Finding the strain along [110] under uniaxial stress that gives VPt3 (I4/mmm) a chosen volume per atom

The question is which strain along [110] under uniaxial stress brings the volume per atom of VPt3 (I4/mmm) to 14.287 Å³, within 0.010 Å³. Runs with PBEsol in GPAW are used to find it. Runs could be carried out at -3, -2, -1 and 0 % and at no other setting.

The first run, at 0 %, gives 14.439 Å³. The last result was too high. The correction follows from the fact that stretching a crystal usually gives it more volume. The next run was made at -1 %. This gave 14.376 Å³.

A straight line through the last two runs reaches the target at about -2.4 %. The nearest available setting is -2 %, which gives 14.312 Å³. The result moved toward the target without reaching it. A run further along, at -3 %, gives 14.246 Å³. No available setting gives a result within the tolerance. The target of 14.287 Å³ is bracketed by the neighbouring settings -3 % and -2 %. Of these, -2 % comes closest, with 14.312 Å³. A straight line through the two results meets the target at roughly -2.4 %.